Finding the strain along [110] under uniaxial stress that gives Sr3Ru2O7 (I4/mmm) a target mean nearest-neighbour distance

Calculations with SevenNet-0 in SevenNet are used to find out at which strain along [110] under uniaxial stress the mean nearest-neighbour distance of Sr3Ru2O7 (I4/mmm) equals 2.1369 Å, to within 0.0008 Å. Only the settings -4.5, -3, -1.5 and 0 % can be computed.

The first run, at -3 %, gives 2.1317 Å. The next setting follows from the fact that stretching a crystal usually moves its atoms apart. Since the value so far is too low, the run is made at -1.5 %, and the result is 2.1370 Å. The search is complete after two runs, because this value is within the tolerance. If the results are interpolated, the setting for exactly 2.1369 Å comes out at about -1.53 %.